# Picking one of the crystals of three elements by its minimum direct gap

The target is a minimum direct gap of 5.571 eV, with a tolerance of 0.200 eV. There are 13 crystals of three elements to choose from. We calculate them one at a time, with LDA in GPAW 26.7.0 with local orbitals. All structures had been relaxed in advance. That relaxation used PBEsol, a different method. We already know the mean atomic mass of each candidate. They are shown in the table below.

| candidate | mean atomic mass (u) |
|---|---|
| ZrSi2O6 (C222) | 27 |
| ScAuSi (half-Heusler) | 90 |
| VCu3S4 (P-43m) | 46 |
| Si5GeN8 (R-3m) | 23 |
| HfSiO4 (Cmmm) | 45 |
| Sc2InN3 (P-3m1) | 41 |
| In2CdSe4 (P-42m) | 94 |
| Ga2Si2O7 (C2/m) | 28 |
| BeSiN2 (Pna2_1) | 16 |
| HfCdO3 (Cm) | 68 |
| Cs2TeI6 (Fm-3m) | 128 |
| GaInP2 (Pmn2_1) | 62 |
| LiMgP (half-Heusler) | 21 |

Here is a useful pattern from earlier results. Among crystals of three elements, the minimum direct gap is mostly smaller when the mean atomic mass is higher. This guides the search.

1. First we calculate HfSiO4. The result is 1.525 eV.
2. The result is below what we want. We turn to BeSiN2, which has a lower mean atomic mass of 16 u. Its calculation gives 5.552 eV.

This crystal fits. The search is over.